## Which biaxial strain in the (001) plane gives GeSnO2 (P4mm) the density we want?

For GeSnO2 (P4mm), which biaxial strain in the (001) plane gives a density of 5.72 g/cm³, within 0.02 g/cm³? I find out by running rVV10 calculations in the unnamed plane-wave code. I can only run the calculations at -4.5, -3, -1.5 and 0 %, so the answer must be picked from these settings.

I start at -4.5 % and get 5.82 g/cm³. The value so far is too high. Since stretching a crystal usually lowers its density, I know which side to search on, and I try -3 % next. It gives 5.72 g/cm³. Close enough: the search finishes here, after two runs in total.